Picking one crystal from crystals of four elements by its Debye temperature

Goal: find which of 10 crystals of four elements has a Debye temperature of 159.52 K, within 9.00 K. The Debye temperature is calculated for one candidate at a time with MACE-MPA-0 in MACE 0.3.16.

Each candidate and its mean nearest-neighbour distance, computed earlier:

| candidate | structure | mean nearest-neighbour distance (Å) |
|---|---|---|
| Bi4TeSO4 | Cmmm | 2.535 |
| HfSiSn2O8 | C2/m | 1.919 |
| Sc2TeSeO | P1 | 2.440 |
| MgZn2Cd2O5 | C2/m | 2.149 |
| MgZnBi4O12 | Pm | 2.118 |
| Pd2PtRuGe4 | Pm | 2.496 |
| Sr2AgIO6 | Fm-3m | 2.162 |
| Mg2Zn2CdO5 | R3m | 2.011 |
| TaNb2Co8Mo | P-4m2 | 2.491 |
| MgHg5Se3S3 | Pm | 2.593 |

Guide for the choice: in earlier results for crystals of four elements, mean nearest-neighbour distance and Debye temperature mostly move in opposite directions, a larger mean nearest-neighbour distance with a lower Debye temperature.

The first candidate is Sc2TeSeO. Its Debye temperature comes out as 256.25 K. The value lies above the target. A larger mean nearest-neighbour distance is called for, and MgHg5Se3S3, at 2.593 Å, gives 160.44 K. This is the crystal sought, and the search ends.